Which biaxial strain in the (100) plane gives Ba2TiSnO6 (P4/mmm) a density of 6.476 g/cm³, within 0.010 g/cm³? Runs with PET-OMat-S in UPET 0.3.1 settle this. We may carry out runs at -2.4, -1.6, -0.8 and 0 % and at no intermediate or additional settings.

Run 1 at 0 %: 6.411 g/cm³. The current result is too low. Given that stretching a crystal usually lowers its density, −0.8 % is the sensible next choice, and it yields 6.478 g/cm³. That lies within the tolerance, and the search is complete after two runs.